For GaBP2 (R3m), the share of B replaced by Al is varied until the lattice parameter a comes to 3.87 Å, within 0.02 Å. The calculations use PET-OMAD-S in UPET 0.3.1. Only the settings 0, 33.3, 66.7 and 100 % are available for runs.

At 33.3 %, the result is 3.62 Å. The value is too low, and a single point gives no direction. A second run at 66.7 % gives 3.74 Å. Not yet far enough. The search continues to 100 %, where the result is 3.86 Å. That meets the target of 3.87 Å. Search complete.